# Biaxial strain in the plane normal to [001] and the minimum direct gap of MgSe (rock salt)

The target was a minimum direct gap of 2.65 eV, within 0.02 eV, for MgSe (rock salt), to be reached by choosing the biaxial strain in the plane normal to [001]. The calculations were done with LDA in the unnamed code. No runs were possible at settings other than -3, -2, -1, 0, +0.5, +1, +2.5 and +3 %.

The starting point was 0 %, where the value came out as 2.60 eV.
The value fell short of the target, and one run alone gave no direction. A run at +3 % followed and gave 2.23 eV.
Since the value had moved away from the target, the next setting was -1 %, in the other direction. It gave 2.65 eV.
That value was close enough to 2.65 eV, and the search stopped there, having taken three runs.